Which of the films with (010) faces reaches the wanted ionisation energy

This section follows a search through 12 films with (010) faces for an ionisation energy of 5.4 eV, with a tolerance of 0.1 eV, where each candidate was calculated in turn with PBEsol in GPAW 26.7.0. The crystal structures used here had been relaxed beforehand with PBE.

Previous calculations supply the band gap for all candidates, listed in the table that follows.

| candidate | crystal structure | film | band gap (eV) |
|---|---|---|---|
| NaNO2(010) | Imm2 | 13.7 Å | 1.910 |
| Bi2Sb2Te3Se3(010) | Cm | 4.2 Å | 1.538 |
| Cd4Te3Se(010) | Cm | 4.6 Å | 2.345 |
| Ge2N2O(010) | Cmc2_1 | 8.8 Å | 1.600 |
| TeO2(010) | P2_12_12_1 | 5.1 Å | 2.891 |
| AlIn2As3(010) | Cc | 19.2 Å | 0.665 |
| Si2N2O(010) | Cmc2_1 | 5.5 Å | 2.599 |
| SiGe2Sn3C6(010) | Cm | 15.3 Å | 0.450 |
| Cd3TeSeS(010) | Imm2 | 4.4 Å | 1.601 |
| Si4GeC(010) | Cm | 3.6 Å | 0.829 |
| ScGaN2(010) | Pmmn | 9.0 Å | 1.523 |
| GaIn2Sb2As(010) | Cm | 6.7 Å | 0.370 |

For films with (010) faces, previous results indicate that the ionisation energy is mostly higher when the band gap is larger, and the search made use of this. The search begins with NaNO2(010), which gives an ionisation energy of 6.2 eV. Being too high, the result leads to Si4GeC(010), a candidate with a smaller band gap of 0.829 eV. Its calculation gives 5.1 eV. To raise the value, the search moves to a larger band gap and takes Bi2Sb2Te3Se3(010) (1.538 eV), which gives 4.8 eV. The value for Bi2Sb2Te3Se3(010) runs counter to the rule of thumb and moves away from the target, so the band gap alone does not settle the matter, and the search continues. Since the result lies below the target, the next candidate has a larger band gap. It is Cd3TeSeS(010), at 1.601 eV, and it gives 5.5 eV. This is the crystal that was sought, and the search ends here.